The search concerned Sr4CaO5 (I4/m): at which share of Sr replaced by Ba would its lattice parameter a be 8.24 Å, within 0.02 Å? It was carried out with PBEsol in the unnamed code. No settings other than 0, 25, 50, 75 and 100 % could be used for the runs.

Starting at 0 %, the calculation gave 7.99 Å.

The opening run sat at the limit of the available settings and fell short of the target. With every remaining setting lying on one side, 25 % followed and gave 8.11 Å.

The last two runs, joined by a straight line, pointed to about 52 %. The next run was therefore made at 50 %, the nearest setting available, and gave 8.23 Å.

Since the value was within the tolerance, the search concluded, having required three runs in all.